**Finding the shear strain between [1-100] and [11-20] that gives ThZn2 (P6/mmm) a chosen mean nearest-neighbour distance**

The aim here is to find the shear strain between [1-100] and [11-20] at which the mean nearest-neighbour distance of ThZn2 (P6/mmm) reaches 2.7482 Å, to within 0.0020 Å. This was done with calculations using PBEsol in VASP 6.6.1. It should be said that runs could only be carried out at 0, +1.2, +2.4 and +3.6 %, and no intermediate settings were considered.

Starting at 0 % gives a value of 2.7783 Å. The first run used the setting at one end of the available range, and the value it gave was too high. This meant that only the settings on one side of it were left to try, so the next run used +1.2 %, which gave 2.7633 Å. A linear estimate based on the last two runs gives about +2.4 %. The nearest available setting is +2.4 %, and there the result is 2.7485 Å. Since this is within the tolerance, the search stopped at this point, having taken three runs.

The runs are set out below in the order they were done.

| strain (%) | mean nearest-neighbour distance (Å) |
|---|---|
| 0 | 2.7783 |
| 1.2 | 2.7633 |
| 2.4 | 2.7485 |